Which of 13 crystals that contain lead has a formation energy of −0.4414 eV/atom, within 0.0500 eV/atom? We calculate the formation energy for one candidate at a time with SevenNet-0 in SevenNet.

The table lists the mean nearest-neighbour distance of each candidate from earlier calculations.

| candidate | structure | mean nearest-neighbour distance (Å) |
|---|---|---|
| CdPb5Te6 | C2/m | 3.1738 |
| Ba3PbO4 | Amm2 | 2.5540 |
| HfSi3PbO9 | P-6c2 | 1.7431 |
| Sr2RuPbO6 | P4/mmm | 2.1992 |
| Rb2SrPbBr6 | P2_1/c | 3.1399 |
| BaTi3Pb2O9 | Cmmm | 2.1551 |
| Ba6Sr6Pb4SO3 | Fmm2 | 2.8739 |
| Cs2Pb2BrCl5 | I4/mmm | 3.1195 |
| CsTlPb2F6 | R3 | 2.5104 |
| ZrHfPb2O6 | Fm-3m | 2.2549 |
| BaSnPbO4 | Cmc2_1 | 2.1988 |
| ZrTiPb2O6 | I4mm | 2.0535 |
| Cs2SnPbF6 | P4/mmm | 2.6076 |

Among crystals that contain lead, a larger mean nearest-neighbour distance mostly goes with a higher formation energy. Earlier results show this, and the search uses it.

1. The first candidate is CsTlPb2F6. Its formation energy comes out as −2.3031 eV/atom.
2. Too low. We pick a candidate with a larger mean nearest-neighbour distance, CdPb5Te6 (3.1738 Å). The result is −0.4144 eV/atom.

This crystal is the match. The search took two runs.